## Solving for strain along [11-20] under uniaxial stress: the minimum direct gap of Ge2Sb2Te5 (P-3m1)

The task: find the strain along [11-20] under uniaxial stress at which Ge2Sb2Te5 (P-3m1) has a minimum direct gap of 0.27 eV, to within 0.01 eV. We compute with rev-vdW-DF2 in VASP 6.6.1. Only 0, +1, +2 and +3 % are available as settings for the runs.

The first run, at 0 %, gives 0.29 eV. We start at the end of the available settings, and the value comes out too high. The remaining settings all lie on one side, so we take +1 % next and find 0.26 eV.

That is close enough to the target 0.27 eV, and the search ends. It takes two runs in total. An interpolation between the runs gives about +0.67 % for exactly 0.27 eV.